## Finding the strain along [1-100] under uniaxial stress that gives B (R-3m) the wanted band gap

I looked for the strain along [1-100] under uniaxial stress that brings the band gap of B (R-3m) to 1.51 eV, within 0.01 eV, using LDA in CP2K 2026.2. The crystal structures were relaxed beforehand with a different method, PBEsol. Runs are limited to -3, -1.5, 0, +1.5 and +3 %, and no other settings are available.

I started at 0 % and got 1.41 eV.

That's too low, and from one run there's no telling which way to go, so the second run is at +3 %. It gives 1.51 eV.

So the answer is +3 %, where the value comes out at 1.51 eV (1.51 eV wanted), after two runs.